For Ge3Bi2O9 (P6_3/m), we search for the biaxial strain in the (11-20) plane that brings the density to 6.50 g/cm³, within 0.02 g/cm³. Each run uses r2SCAN+D3(BJ) in VASP 6.6.1. The available runs use -3.6, -2.4, -1.2 and 0 %, and nothing lies in between.

The search begins at -3.6 %, which gives 6.61 g/cm³.

At this point the value is too high. The next run uses -1.2 %, because stretching a crystal usually lowers its density, and it gives 6.38 g/cm³.

A straight line through the last two runs reaches the target at about -2.5 %. The nearest available setting is -2.4 %, and it gives 6.50 g/cm³.

The result falls within the tolerance, which completes the search.